Tuning the band gap of LiCl (wurtzite) by pressure

To find the pressure at which the band gap of LiCl (wurtzite) comes to 6.30 eV within 0.02 eV, we ran PBE calculations in GPAW 26.7.0. Calculations could be set up at 0, 1, 2, 3 and 4 GPa and at no other settings.

At 0 GPa, the first calculation gave 5.92 eV. After the first run at the end of the range gave too low a value, the only settings left were on one side of it. We ran 2 GPa next. The result was 6.14 eV. A straight line through the last two runs reached the target at about 3.5 GPa. The nearest available setting was 3 GPa, which gave 6.23 eV. Drawing a straight line through the last two results put the target near 3.8 GPa. The closest setting we could use was 4 GPa. It gave 6.31 eV. This was close enough to 6.30 eV, which ended the search after four runs.